This search covers 11 crystals of three elements. It looks for an effective electron mass of 0.72 mₑ, within 0.03 mₑ. Each run is a PBE calculation in Elk 10.4.9 for a single candidate. Earlier calculations give the minimum direct gap for every candidate. The table lists them.

| candidate | minimum direct gap (eV) |
|---|---|
| LiAlO2 (R-3m) | 6.305 |
| MgZnSe2 (P3m1) | 1.548 |
| Zn2TeSe (P3m1) | 0.435 |
| ZrTiO4 (I-4m2) | 2.488 |
| Ca2NF (P-3m1) | 1.632 |
| LiZnP (half-Heusler) | 1.523 |
| ScAlN2 (P4/mmm) | 0.749 |
| ScInN2 (R-3m) | 2.311 |
| NaLiS2 (P6_3/mmc) | 0.882 |
| YHF2 (P4/mmm) | 4.140 |
| TiSiC2 (P6_3mc) | 1.030 |

Among crystals of three elements, a larger minimum direct gap mostly goes with a larger effective electron mass. Earlier results show this. The search uses it as a guide.

The search starts with YHF2. The calculated effective electron mass is 1.90 mₑ. The last result is too high. A crystal with a smaller minimum direct gap is next. This is Zn2TeSe, with a minimum direct gap of 0.435 eV. It gives 0.08 mₑ. A straight line through the last two results puts the target at a minimum direct gap of about 1.738 eV. Among those left, Ca2NF comes nearest, at 1.632 eV. It gives 0.36 mₑ. By a straight line through the last two points, the target needs a minimum direct gap of about 3.171 eV. Of the remaining crystals, ZrTiO4 is closest with 2.488 eV. It yields 0.78 mₑ. A linear estimate from the last two results gives a minimum direct gap of about 2.366 eV. The closest remaining candidate is ScInN2, with 2.311 eV. Its result is 0.71 mₑ. Its value meets the target of 0.72 mₑ within the tolerance. The search stops with this crystal.